Which of 13 films that contain sodium has an electron affinity of 1.81 eV, within 0.10 eV? The electron affinity is calculated for one candidate at a time with PBEsol in VASP. For each candidate, the band gap has already been calculated. These values are as follows.

<table>
<tr><th>candidate</th><th>crystal structure</th><th>film</th><th>band gap (eV)</th></tr>
<tr><td>Na3P(0001)</td><td>P6_3/mmc</td><td>13.2 Å</td><td>0.48</td></tr>
<tr><td>NaBiS2(11-20)</td><td>R-3m</td><td>8.0 Å</td><td>1.80</td></tr>
<tr><td>K3Na2Cl5(100)</td><td>Immm</td><td>6.2 Å</td><td>4.00</td></tr>
<tr><td>Na2CdSnS4(001)</td><td>I-42m</td><td>13.1 Å</td><td>0.72</td></tr>
<tr><td>Na2Li3I5(110)</td><td>–</td><td>10 Å, Na at the surface</td><td>3.21</td></tr>
<tr><td>Na2Li2TeSe(11-20)</td><td>R3m</td><td>7.1 Å</td><td>2.21</td></tr>
<tr><td>Na3BrCl2(110)</td><td>I4/mmm</td><td>11.4 Å</td><td>4.65</td></tr>
<tr><td>Na3Cu2F5(110)</td><td>I4/mmm</td><td>4.8 Å</td><td>0.98</td></tr>
<tr><td>Na2ZnSnO4(010)</td><td>C2/m</td><td>4.7 Å</td><td>0.19</td></tr>
<tr><td>K2Na4S3(111)</td><td>–</td><td>11 Å, K at the surface</td><td>1.49</td></tr>
<tr><td>NaLi5P2(11-20)</td><td>P3m1</td><td>4.3 Å</td><td>0.65</td></tr>
<tr><td>KNaSe(110)</td><td>half-Heusler</td><td>5.2 Å</td><td>2.01</td></tr>
<tr><td>NaLiSb2Se4(010)</td><td>Cm</td><td>8.6 Å</td><td>0.36</td></tr>
</table>

In earlier results for films that contain sodium, the band gap and the electron affinity mostly move in opposite directions, so that a larger band gap tends to accompany a smaller electron affinity. This informs the choice of candidate. The first candidate is Na2ZnSnO4(010), with an electron affinity of 3.96 eV. The result is too high, so a crystal with a larger band gap is taken next: Na2Li2TeSe(11-20), with a band gap of 2.21 eV. It gives 2.42 eV. A straight line through the last two results puts the target at a band gap of about 3.01 eV. Of the remaining candidates, Na2Li3I5(110) comes closest (3.21 eV), and it gives 1.87 eV. Since the value is sufficiently close to the target of 1.81 eV, this is the crystal that was being looked for. The search required three runs.